The search looks among 16 crystals that contain tantalum for one with a degree of spin polarisation near the Fermi level of 43 %, to within 3 %. Candidates are calculated one after the other with PBE in the unnamed plane-wave code.

The table below gives the mean atomic mass of every candidate, which is known in advance.

<table>
<tr><th>candidate</th><th>mean atomic mass (u)</th></tr>
<tr><td>HfTiTaO6 (Imm2)</td><td>55.9</td></tr>
<tr><td>Ta4Fe2IrOs (R-3m)</td><td>152.2</td></tr>
<tr><td>Hf2Ta3MnSb2 (Pm)</td><td>149.8</td></tr>
<tr><td>Ta2MnCrW2 (C2/m)</td><td>139.4</td></tr>
<tr><td>Ba2TiTaO6 (P4/mmm)</td><td>59.9</td></tr>
<tr><td>TiTaO4 (I-4m2)</td><td>48.8</td></tr>
<tr><td>TaMn (Cmmm)</td><td>117.9</td></tr>
<tr><td>TaVSe5 (I4mm)</td><td>89.5</td></tr>
<tr><td>TaVO4 (Cmmm)</td><td>49.3</td></tr>
<tr><td>KTi2TaO6 (P4mm)</td><td>41.2</td></tr>
<tr><td>Ca2TaRuO6 (I4/m)</td><td>45.8</td></tr>
<tr><td>Ta3Mn3Sb2 (Pmm2)</td><td>118.9</td></tr>
<tr><td>TaRuO4 (Cmmm)</td><td>57.7</td></tr>
<tr><td>TaCo2Ni (Pmm2)</td><td>89.4</td></tr>
<tr><td>TiTaO4 (P-4m2)</td><td>48.8</td></tr>
<tr><td>TaCrC2 (P4/mmm)</td><td>64.2</td></tr>
</table>

The choice is guided by a trend seen in earlier results for crystals that contain tantalum: those with a higher mean atomic mass mostly show a lower degree of spin polarisation near the Fermi level.

Starting with HfTiTaO6, the degree of spin polarisation near the Fermi level comes out at 95 %. Too high, so Ta3Mn3Sb2 is tried next, with a higher mean atomic mass of 118.9 u. Its result is 30 %. A linear estimate places the target at a mean atomic mass of about 106.3 u. The nearest candidate still available is TaMn, with 117.9 u, and its result is 36 %. Since the value is too low, the search turns to a lower mean atomic mass, choosing TaVSe5 (89.5 u). It gives 35 %. Contrary to the rule of thumb, TaVSe5 took the value further from the target. The mean atomic mass is evidently not the only factor, and the search goes on. To bring the value up, a crystal with a lower mean atomic mass is chosen: TaCo2Ni, at 89.4 u. It gives 41 %. With this result the target is met, and the search among the crystals is complete.